Biaxial strain in the (11-20) plane as a means of setting the volume per atom of ScGaO3 (P6_3/mmc)

Using CP2K 2026.2 and LDA, a series of runs was performed on ScGaO3 (P6_3/mmc) to locate the biaxial strain in the (11-20) plane at which its volume per atom equals 11.01 Å³ within 0.03 Å³. The setting may take the values -2.4, -1.2, 0, +1.2 and +2.4 % and no others.

A first calculation at 0 % gives a value of 10.73 Å³. So far the value is too low. It is known that stretching a crystal usually gives it more volume. The search therefore continues with +2.4 %, and the result is 11.01 Å³. As this lies within the tolerance around the target value, 11.01 Å³, the search stops here after two runs.